The question was what pressure brings the change in volume per atom of Mg2Si (antifluorite) to -6.8 %, give or take 0.3 %. I searched for the answer with PBEsol in GPAW 26.7.0. Of all the settings, only 1.5, 3, 4.5 and 6 GPa are open to me for runs.

Starting at 3 GPa, I got a value of -4.7 %. The value was above the target. Since a single run doesn't show the direction, I made a second one at 1.5 GPa, which gave -2.5 %.

The last two runs, joined by a straight line, point to about 4.4 GPa. I went with 4.5 GPa, the closest I could do, which gave -6.7 %. This is close enough to -6.8 %, and the search ended with that run.